Screening crystals that contain iron by mean nearest-neighbour distance

The question: which of 10 crystals that contain iron has a mean nearest-neighbour distance of 2.6014 Å, within 0.0200 Å? We calculate the mean nearest-neighbour distance with MACE-MPA-0 in MACE, one candidate at a time. The mean atomic mass is already known for every candidate, as listed below.

<table>
<tr><th>candidate</th><th>mean atomic mass (u)</th></tr>
<tr><td>Sr2FeO3F (P4/nmm)</td><td>42.6</td></tr>
<tr><td>Cr2FeS4 (spinel)</td><td>41.2</td></tr>
<tr><td>TaFeO4 (I-4m2)</td><td>50.1</td></tr>
<tr><td>Fe4Co3Ni (Cmmm)</td><td>57.4</td></tr>
<tr><td>Fe2Ni3Au3 (P-4m2)</td><td>109.8</td></tr>
<tr><td>FeW (Cmmm)</td><td>119.8</td></tr>
<tr><td>FeCu7 (Fm-3m)</td><td>62.6</td></tr>
<tr><td>Fe4Ni7Pt5 (P-4m2)</td><td>100.6</td></tr>
<tr><td>MnFeNiPt (Cmmm)</td><td>91.1</td></tr>
<tr><td>Mn2FeCu4Pt (Pmm2)</td><td>76.9</td></tr>
</table>

Among crystals that contain iron, a higher mean atomic mass mostly goes with a larger mean nearest-neighbour distance, according to earlier results. That helps us pick the next candidate. We begin with MnFeNiPt, which gives 2.5717 Å. That is too low, so next we take a crystal with a higher mean atomic mass: Fe2Ni3Au3, whose mean atomic mass is 109.8 u. It gives 2.6496 Å. The last two results, joined by a straight line, suggest a mean atomic mass of about 98.2 u. Nearest among the rest is Fe4Ni7Pt5 with 100.6 u, and it comes out at 2.6022 Å. This is the crystal we were looking for, found after three runs.